**The pressure at which GeSn3O4 (C2/m) reaches a target change in volume per atom**

The task: find the pressure at which GeSn3O4 (C2/m) has a change in volume per atom of −14.1 %, to within 0.4 %. We compute with rev-vdW-DF2 in VASP 6.6.1. Only 1.5, 3, 4.5 and 6 GPa are available as settings for the runs.

The search begins at 1.5 GPa, which gives −5.2 %. The run at the extreme setting returns a value above the target. This leaves settings on one side only, and the next candidate there is 4.5 GPa. It yields −11.5 %. A straight line through the last two runs reaches the target at about 5.7 GPa. The nearest available setting, 6 GPa, gives −13.8 %. The result meets the target −14.1 % within the tolerance, and we stop here after three runs.

All runs from the steps above appear below, in the order of calculation.

| pressure (GPa) | change in volume (%) |
|---|---|
| 1.5 | −5.2 |
| 4.5 | −11.5 |
| 6 | −13.8 |